The question is at which biaxial strain in the (001) plane the density of NbSF2 (P4/mmm) comes to 3.52 g/cm³, within 0.02 g/cm³. It was answered by calculations with PBEsol using VASP 6.6.1. The settings available for the runs are limited to -4.5, -3, -1.5 and 0 %.

The first run, at -4.5 %, gave 3.84 g/cm³.

The result up to this point was too high. This, together with the fact that stretching a crystal usually lowers its density, led to -1.5 % being calculated next, and 3.63 g/cm³ was obtained.

A straight line through the last two runs reaches the target at about +0.1 %. The nearest available setting, 0 %, gave 3.52 g/cm³.

As this falls within the tolerance, no further settings were examined.